Screening crystals that contain mercury for a wanted elastic constant C44

We want to find, among 15 crystals that contain mercury, one with an elastic constant C44 of 41 GPa (within 1 GPa). Each candidate is calculated in turn using PET-OMAD-S in UPET. From earlier calculations, the volume per atom of each candidate is already known:

```
candidate       structure  volume per atom (Å³)
CaHgO2               R-3m                 16.97
CuAgHgSnS4            I-4                 22.28
Cd4Hg4Te3Se4S         R3m                 30.23
MgHg4S5               R3m                 24.74
Zn3HgSe4             P3m1                 23.88
ZrHg3          Cu3Au type                 20.67
Mg2BeHg2Te5           R3m                 31.58
Mg2HgO3            I4/mmm                 11.44
NaAgHgTe2           P-4m2                 29.68
LaHg            CsCl type                 28.24
Ga2HgS4               I-4                 22.24
Cd2HgTe2Se          I-4m2                 32.24
HgSe             wurtzite                 28.82
HgPb2Te3            P-3m1                 31.17
BeHg4Te4Se            R3m                 30.87
```

In crystals that contain mercury, the volume per atom and elastic constant C44 have tended to move in opposite directions in earlier results: a larger volume per atom mostly means a lower elastic constant C44. That guides the search.

I started with Cd2HgTe2Se, whose elastic constant C44 comes out as 18 GPa.

This is too low. Going to a smaller volume per atom leads to ZrHg3, at 20.67 Å³, which gives 41 GPa.

This crystal matches the target within tolerance, which ends the search.